The question is at which pressure the lattice parameter c of ZrTi3O8 (C2/m) reaches 4.60 Å. A tolerance of 0.01 Å is allowed. Calculations with PET-OMAD-S in UPET 0.3.1 answer it. Only the following settings can be computed: 0, 3, 6 and 12 GPa.

First run: at 0 GPa, the value is 4.67 Å. The value so far is too high. We know that pressure usually shortens the lattice parameters. The next setting is therefore 6 GPa. It gives 4.63 Å. The linear estimate from the last two runs is about 10.5 GPa. We run the nearest setting, 12 GPa. The result is 4.60 Å. That lies within the tolerance. The search took three runs.